We ask at which pressure the lattice parameter a of Fe7NiB4 (Amm2) reaches 4.14 Å, within 0.01 Å, and answer with PET-OMat-S calculations in UPET. Runs are available at 0, 2.5, 5 and 10 GPa and at no other setting.

The search begins at 0 GPa, which gives 4.21 Å.
With the value too high, the study turns to the side that the physics favours, because pressure usually shortens the lattice parameters. It runs 2.5 GPa and obtains 4.20 Å.
The value moves toward the target without reaching it, so the next run goes further, to 5 GPa, and yields 4.18 Å.
From the last two runs, a linear estimate puts the target at about 10.0 GPa. The run at 10 GPa, the nearest available setting, returns 4.14 Å.
That meets the target of 4.14 Å within the tolerance, and the search stops after four runs.

All runs described so far appear below, listed in the order of execution.

| pressure (GPa) | a (Å) |
|---|---|
| 0 | 4.21 |
| 2.5 | 4.20 |
| 5 | 4.18 |
| 10 | 4.14 |